**Selecting a crystal with a target change in volume per atom from point defects in crystals that contain nitrogen**

To identify a crystal with a change in volume per atom of 7.802 % (tolerance 0.300 %) among 13 point defects in crystals that contain nitrogen, MS2 calculations were run in VASP for one candidate at a time. Values of the distance to the site's neighbours from earlier calculations are given for all candidates in the table that follows.

| candidate | crystal structure | defect | mean distance to neighbours (Å) |
|---|---|---|---|
| YAl3N4 | Cm | 6.25% C | 1.9997 |
| Zr2N | rutile | 25% Nb | 2.1761 |
| Ga2AsN | R3m | S-doped, cell of 28 atoms | 2.5209 |
| Ga5InN6 | R3 | S-doped, cell of 24 atoms | 2.3824 |
| AlGaPN | P3m1 | 25% Pb | 2.4444 |
| ScAlN2 | Cm | 16.7% Sr | 2.4300 |
| Hf5CN4 | Immm | 25% Cl | 3.0039 |
| ZrHf3Al2N2 | P3m1 | 12.5% Ga | 3.0464 |
| Zr2Hf3N5 | Immm | 20% C | 2.2728 |
| ZrNb5CN5 | P3m1 | 20% O | 2.3220 |
| TaNbCN | Pm | 25% O | 2.2729 |
| MoN | P6_3/mmc | 25% O | 2.2854 |
| Zr2TiN3 | P-3m1 | 8.33% F | 2.3824 |

Candidates were selected using the trend found earlier for point defects in crystals that contain nitrogen: a larger distance to the site's neighbours mostly came with a larger change in volume per atom.

For S-doped Ga5InN6, the first crystal calculated, the result was 6.529 %. As the last result was too low, the search moved to a larger distance to the site's neighbours and took AlGaPN with 25% Pb (2.4444 Å), giving 7.700 %. With this result, the crystal that was looked for had been found.